# Searching films with (100) faces for a wanted work function

Question: which of the 15 films with (100) faces reaches a work function of 4.93 eV, within 0.06 eV? It is answered by calculating one candidate at a time with PBE in CP2K. The mean nearest-neighbour distance of each candidate is known from earlier calculations:

| candidate | crystal structure | film | mean nearest-neighbour distance (Å) |
|---|---|---|---|
| TiNbSi2(100) | Immm | 3.6 Å | 2.5407 |
| Zr2HfTiSi4(100) | – | 7 Å, Hf at the surface | 2.5263 |
| In5Bi3Sb2(100) | – | 12 Å, Sb at the surface | 3.0638 |
| Pd3Sn2Bi(100) | – | 9 Å, Bi at the surface | 2.7418 |
| TiSi(100) | Pnma | 9.8 Å | 2.4638 |
| Y3AuPt(100) | – | 8 Å, Pt at the surface | 2.8632 |
| NiPtGe2(100) | Pmn2_1 | 5.5 Å | 2.4168 |
| Ir5S2O8(100) | – | 11 Å, S at the surface | 2.0054 |
| CoNiSi2(100) | P2_1 | 13.2 Å | 2.2883 |
| HfNi2Si2(100) | I4/mmm | 3.7 Å | 2.3350 |
| LaPdRuSn2(100) | I-4m2 | 8.9 Å | 2.7018 |
| PdSn2Pb2(100) | P2/c | 18.1 Å | 2.8731 |
| Ag3Sn(100) | – | 7 Å, Ag at the surface | 2.9860 |
| TaWO4(100) | – | 10 Å, O at the surface | 1.9671 |
| NiSi(100) | Pmmn | 9.0 Å | 2.3143 |

Among films with (100) faces, a larger mean nearest-neighbour distance has mostly gone with a smaller work function in earlier results, so the search uses this as a guide.

1. For PdSn2Pb2(100), the first candidate, the calculation gives 3.92 eV.
2. To bring the value up, NiSi(100) is taken next, since its mean nearest-neighbour distance is smaller (2.3143 Å). The result is 4.81 eV.
3. By a linear estimate from the last two results, the target lies at a mean nearest-neighbour distance near 2.2390 Å. Closest among the rest is CoNiSi2(100), at 2.2883 Å, which gives 4.92 eV.

Here the crystal meets the target of 4.93 eV, and no further candidates need checking.